The aim is to find which of 16 crystals that contain arsenic has a minimum optical phonon frequency of 114.0 cm⁻¹, within 3.0 cm⁻¹. The minimum optical phonon frequency is calculated with PBEsol in VASP, one candidate at a time.

The following table summarizes the bulk modulus of the candidates, as obtained in earlier calculations.

| candidate | bulk modulus (GPa) |
|---|---|
| In4As3P (Amm2) | 58 |
| Al3InAs4 (Pm) | 68 |
| K4HgAs2 (R-3m) | 16 |
| AlAgAs2P2 (C2) | 58 |
| InAsO4 (I4_1/a) | 158 |
| Al3In2As5 (R3m) | 65 |
| Ga2InAs3 (P3m1) | 63 |
| Ga2BAsP2 (I-4m2) | 98 |
| HfRhAs (half-Heusler) | 169 |
| AlNi2As (Pmc2_1) | 146 |
| Al4SbAs2P (Cm) | 69 |
| RbSr2AsBr2 (P-6m2) | 25 |
| Ga4As3P (P-43m) | 73 |
| Al4Sb3As (Cm) | 57 |
| Al3Sb2As (P3m1) | 58 |
| AlIn2As2N (Imm2) | 80 |

Earlier results for crystals that contain arsenic show that those with a higher bulk modulus mostly have a higher minimum optical phonon frequency. This guides the choice of candidates.

Starting with K4HgAs2, the search obtains a minimum optical phonon frequency of 36.6 cm⁻¹.

The value falls short of the target. The next choice is Ga2BAsP2, which has a higher bulk modulus of 98 GPa, and the calculation gives 78.5 cm⁻¹.

A straight line fitted to the previous two results reaches the target at a bulk modulus of about 167 GPa. Of those not yet calculated, HfRhAs (169 GPa) comes nearest and yields 179.2 cm⁻¹.

The value exceeds the target. The next choice is AlNi2As, which has a lower bulk modulus of 146 GPa, and the calculation gives 115.2 cm⁻¹.

That result is within the tolerance, so this is the crystal that was sought.